Tuning the Debye temperature of LaSnO (P4/nmm) through the share of Sn replaced by Pb

Which share of Sn replaced by Pb gives LaSnO (P4/nmm) a Debye temperature of 173.65 K? We accept any result within 0.80 K. To find out, we run SevenNet-0 calculations in SevenNet. Keep in mind that only a few settings are available. They are 25, 50, 75 and 100 %.

Our starting point is 75 %. There the calculation gives 161.89 K.

The result is below the target. We do not yet know the direction to move. We try 25 % and get 173.74 K.

This is within the tolerance. So the search stops here.

Interpolating between our results gives a more precise estimate. The value 173.65 K would be reached at roughly 25.4 %.